Among 12 crystals of space group R3, we look for a crystal whose minimum direct gap equals 1.19 eV within 0.20 eV. Each candidate is calculated in turn with r2SCAN+rVV10 in VASP.

Earlier calculations provide the mean nearest-neighbour distance for every candidate, as the following table shows.

| candidate | mean nearest-neighbour distance (Å) |
|---|---|
| NbSn2BiO6 | 2.0628 |
| Ni2P2Se3S3 | 2.1825 |
| Mg2SiGeO6 | 1.8461 |
| Sn3TeSe5 | 2.7359 |
| Mg2SiSnO6 | 1.8740 |
| Al5BN6 | 1.7593 |
| Hf3Ge3N8 | 1.8901 |
| Na2TaNbO6 | 2.0087 |
| AlGa5N6 | 1.9191 |
| Mg2ZrSiO6 | 1.8712 |
| Mn2P2Se3S3 | 2.2090 |
| Ge3Sn3N8 | 1.8896 |

We rely on earlier results for crystals of space group R3, in which a larger mean nearest-neighbour distance mostly accompanies a smaller minimum direct gap, to select among the candidates.

The first candidate, Mg2SiSnO6, gives 4.47 eV. To bring the value down, we select Ni2P2Se3S3, whose mean nearest-neighbour distance of 2.1825 Å is larger, and obtain 1.34 eV. This crystal therefore matches the target of 1.19 eV, and the search stops after two runs.